This report tracks a search for the biaxial strain in the (100) plane that brings the mean nearest-neighbour distance of Sr2TiVO6 (P4/mmm) to 2.0948 Å within 0.0009 Å, using PBE in VASP 6.6.1. Runs are possible only at -0.8, 0, +0.8 and +1.6 %.

We start at 0 % and obtain 2.1039 Å.

It is known that stretching a crystal usually moves its atoms apart. With the value too high, the next setting is −0.8 %, and it gives 2.0943 Å.

That lies within tolerance of the target of 2.0948 Å. The search ends after two runs.

By interpolation, the value would be exactly 2.0948 Å at about −0.758 %.